Among 13 crystals that contain tungsten, we look for one with a formation energy of -0.15 eV/atom, within 0.03 eV/atom, calculating the formation energy with PET-MAD-S 1.6 in UPET for one candidate at a time.

Earlier calculations give the mean nearest-neighbour distance for every candidate, as summarised in the following table.

| candidate | structure | mean nearest-neighbour distance (Å) |
|---|---|---|
| WSiGe | Pmmn | 2.6187 |
| NbGa6W2 | C222 | 2.6114 |
| Ga2W2BC | Amm2 | 2.2279 |
| TaNbW2As8 | Cm | 2.5812 |
| Nb3Al2W3 | Pmm2 | 2.6009 |
| TaWMoP3 | Cm | 2.4591 |
| WMo2 | Fmmm | 2.7355 |
| Ti2WGe6 | C222 | 2.6336 |
| HfWCN | P4/mmm | 2.2053 |
| TaW2N3 | P-6m2 | 2.1889 |
| HfNbWN3 | Imm2 | 2.1621 |
| Ta2W2Mo | Fmm2 | 2.7444 |
| NbWSi2Ge2 | P4mm | 2.6638 |

We are guided by earlier results for crystals that contain tungsten, in which a larger mean nearest-neighbour distance mostly came with a higher formation energy.

We begin with WSiGe, whose formation energy comes out at -0.07 eV/atom.

Since the value is too high, the next candidate should have a smaller mean nearest-neighbour distance. We chose Nb3Al2W3, with 2.6009 Å, and found -0.14 eV/atom.

That result lies within the tolerance, which makes this crystal the one sought. The search took two runs in total.